Among 11 films with (111) faces, I searched for one whose surface energy is 2.985 J/m² to within 0.080 J/m². Each candidate was calculated separately with PBE in Quantum ESPRESSO 7.5.

I start from the mean nearest-neighbour distance of the candidates, which earlier calculations have already determined. The values are listed below.

| candidate | crystal structure | film | mean nearest-neighbour distance (Å) |
|---|---|---|---|
| FeSi2(111) | fluorite | 9.3 Å | 2.3003 |
| GaFe3(111) | Cu3Au type | 4.2 Å | 2.4566 |
| BaCl2(111) | fluorite | 8.5 Å | 3.1668 |
| Ag3Au(111) | Cu3Au type | 4.8 Å | 2.9297 |
| Ni(111) | fcc | 4.1 Å | 2.4438 |
| In2Au(111) | antifluorite | 3.9 Å | 2.8373 |
| La3Ga(111) | Cu3Au type | 11.4 Å | 3.2599 |
| Pd(111) | fcc | 13.7 Å | 2.7860 |
| Mo(111) | bcc | 10.0 Å | 2.5857 |
| NiSi2(111) | fluorite | 6.3 Å | 2.3285 |
| ZrIr3(111) | Cu3Au type | 13.8 Å | 2.7668 |

I guide the choice by a trend seen in earlier results for films with (111) faces: those with a larger mean nearest-neighbour distance mostly have a lower surface energy.

My first calculation was for ZrIr3(111). It gave 2.370 J/m². Since the value falls short of the target, I took Mo(111), whose mean nearest-neighbour distance is smaller at 2.5857 Å. The result was 3.028 J/m². With this result inside the tolerance, I have found the crystal, after two runs.